Strain along [001] under uniaxial stress as a handle on the volume per atom of ZrHf2SnO8 (P1)

For ZrHf2SnO8 (P1), the task is to tune the strain along [001] under uniaxial stress until the volume per atom is 11.71 Å³ to within 0.01 Å³. The calculations were done with r2SCAN in VASP. Only 0, +0.8, +1.6 and +2.4 % are available as settings for the runs, so intermediate values can't be checked directly.

The first setting tried is +2.4 %, which gives 11.80 Å³.

As the value is too high and stretching a crystal usually gives it more volume, the search shifts to +0.8 %. That run gave 11.71 Å³.

This one is inside the tolerance, which ends the search.